Using Quantum ESPRESSO with PBE, we calculate the change in volume per atom of 13 palladium-doped crystals, one at a time, looking for a value of 1.90 % within 0.10 %.

Earlier calculations give the distance to the site's neighbours of each candidate, as listed in the table below.

| candidate | crystal structure | defect | mean distance to neighbours (Å) |
|---|---|---|---|
| InAu | P4/mmm | Pd-doped, cell of 32 atoms | 2.985 |
| InCu4Au3Sn4 | P4mm | Pd-doped, cell of 24 atoms | 2.859 |
| RbKPt4Se6 | R3m | Pd-doped, cell of 24 atoms | 2.556 |
| MgAu | CsCl type | Pd-doped, cell of 32 atoms | 2.829 |
| Pt | hcp | Pd-doped, cell of 36 atoms | 2.809 |
| Au | fcc | Pd-doped, cell of 27 atoms | 2.916 |
| PtRu2 | Immm | Pd-doped, cell of 27 atoms | 2.762 |
| Ti3Ir | Pm-3n | Pd-doped, cell of 32 atoms | 2.837 |
| Ni | fcc | Pd-doped, cell of 27 atoms | 2.541 |
| Ir | fcc | Pd-doped, cell of 27 atoms | 2.759 |
| Li2HfWO6 | R3 | Pd-doped, cell of 40 atoms | 2.235 |
| NiSi2 | fluorite | Pd-doped, cell of 24 atoms | 2.464 |
| Li2AuGe | F-43m | Pd-doped, cell of 32 atoms | 2.644 |

To guide the choice, we rely on earlier results for palladium-doped crystals: where the distance to the site's neighbours is larger, the change in volume per atom is mostly smaller. First, Pd-doped Ir is calculated, giving a change in volume per atom of 0.19 %. The result is below the target, so we move to a crystal with a smaller distance to the site's neighbours. We choose Pd-doped NiSi2 (2.464 Å), which gives 2.94 %. A linear estimate from the last two results suggests a distance to the site's neighbours of about 2.576 Å. Among those left, Pd-doped RbKPt4Se6 is nearest, with 2.556 Å. Its result is −0.04 %. The last two results, joined by a straight line, point to a distance to the site's neighbours near 2.496 Å. We therefore try Pd-doped Ni (2.541 Å), the nearest remaining candidate, and obtain 1.90 %. The target of 1.90 % is met within the tolerance, so this is the crystal we wanted.